Finding the strain along [010] under uniaxial stress that gives Al2Ga2AsP3 (Amm2) a chosen mean nearest-neighbour distance

This section searches for the strain along [010] under uniaxial stress that gives Al2Ga2AsP3 (Amm2) a mean nearest-neighbour distance of 2.402 Å, within 0.001 Å, using GFN1-xTB in tblite 0.8.0. In this workflow the setting can take the values -2.4, -1.2, 0, +1.2 and +2.4 % and nothing in between.

Our first setting is +1.2 %. The result is 2.406 Å.

So far the result is too high, and stretching a crystal usually moves its atoms apart. The search therefore moves to 0 %, on the side that corrects this, and obtains 2.402 Å.

This meets the target within the tolerance, and the search is complete after two runs.